**Finding the pressure that gives LiSbS2 (Pmmm) a chosen lattice parameter c**

This section searches for the pressure that gives LiSbS2 (Pmmm) a lattice parameter c of 6.84 Å, within 0.01 Å, using PBEsol in VASP. The workflow can run calculations only at 0, 2, 4 and 8 GPa.

We start at 0 GPa and obtain 6.99 Å. The current value is too high. Since pressure usually shortens the lattice parameters, the next setting has to lie on the side that corrects this, which is 2 GPa. It gives 6.94 Å.

We moved in the right direction but are not there yet. Going further, to 8 GPa, gives 6.84 Å. This meets the target within the tolerance, and the search is complete after three runs.